Biaxial strain in the (001) plane and the minimum direct gap of W2Se3S (Pmn2_1)

For W2Se3S (Pmn2_1), we look for the biaxial strain in the (001) plane at which the minimum direct gap equals 1.46 eV within a tolerance of 0.01 eV. The answer is found by running GFN1-xTB calculations in tblite at several settings. The settings available for runs are -2.25, -1.5, -0.75 and 0 %, and each run uses exactly one of them.

Starting at -0.75 %, the value obtained is 1.54 eV. Being too high, this first value calls for a second run to find the direction. At 0 % the result is 1.60 eV.

Drawing a straight line through the two most recent results puts the target at about -1.75 %. The closest setting that can be used is -1.5 %, which gives 1.46 eV. As this lies within the tolerance of the target, the search ended at this point.